The question is at which pressure the lattice parameter c of GeSb2Te4 (I-4m2) reaches 11.814 Å, within 0.010 Å. This is answered by calculations with MACE-MPA-0 in MACE. Calculations can be carried out at 0, 0.5, 1, 1.5 and 2 GPa only.

At 0 GPa, a value of 11.988 Å is obtained. The value so far is too high. Since pressure usually shortens the lattice parameters, the next run uses 1 GPa, which gives 11.868 Å. The linear estimate based on the last two points is about 1.45 GPa. Since 1.5 GPa is the nearest setting that can be used, it was run next and yields 11.816 Å. The result is close enough to the target of 11.814 Å, and three runs were needed in total.

The runs are summarized in the following table, in chronological order.

```
pressure (GPa)   c (Å)
0               11.988
1               11.868
1.5             11.816
```